Solution: choosing the share of Zn replaced by Mg that gives Zn3Al2Si3N8 (Pm) its wanted mean nearest-neighbour distance

For Zn3Al2Si3N8 (Pm), find the share of Zn replaced by Mg at which the mean nearest-neighbour distance comes to 1.7980 Å within 0.0004 Å. Each run is a calculation with LDA in CP2K 2026.2. Only the following settings are available: 0, 33.3, 66.7 and 100 %.

Run one is made at 0 % and gives 1.7908 Å. Result of the first run: too low, at an extreme setting. That leaves the settings on one side only. Next: 33.3 %, which gives 1.7943 Å.

By a linear estimate from the last two runs, the target lies near 69 %. The closest setting available, 66.7 %, gives 1.7983 Å. Since this lies within the tolerance of the target value, no further runs are needed.